# Screening crystals of three elements for a target longitudinal speed of sound

This search goes through 9 crystals of three elements, calculating the longitudinal speed of sound of each in turn with PBEsol in VASP, until one reaches 3.38 km/s within 0.20 km/s. The mean nearest-neighbour distance of each candidate is known from earlier calculations, as listed below.

| candidate | structure | mean nearest-neighbour distance (Å) |
|---|---|---|
| BaPbSe2 | P4/mmm | 3.1694 |
| Al2SbP | R3m | 2.4495 |
| Al3SbAs2 | P3m1 | 2.4925 |
| Sc4AlN5 | C2/m | 2.1710 |
| Zr4CN3 | C2/m | 2.2832 |
| GePbSe2 | P4/mmm | 2.9295 |
| Mg3ZnSe4 | Cmmm | 2.6814 |
| NbCu3Te4 | I-42m | 2.5598 |
| TiTaW2 | F-43m | 2.7526 |

For crystals of three elements, a larger mean nearest-neighbour distance has mostly gone with a lower longitudinal speed of sound in earlier results. The choice is guided by that.

For Al3SbAs2, the first candidate, the longitudinal speed of sound is 5.32 km/s. That is too high, so a crystal with a larger mean nearest-neighbour distance is next: TiTaW2, whose mean nearest-neighbour distance is 2.7526 Å. It gives 4.73 km/s. Since the result exceeds the target, GePbSe2 follows, with a larger mean nearest-neighbour distance of 2.9295 Å, and yields 3.90 km/s. Too high. Turning to a larger mean nearest-neighbour distance, the next candidate is BaPbSe2 (3.1694 Å), which gives 3.40 km/s. The search ends here, after four runs: this crystal meets the target, 3.38 km/s.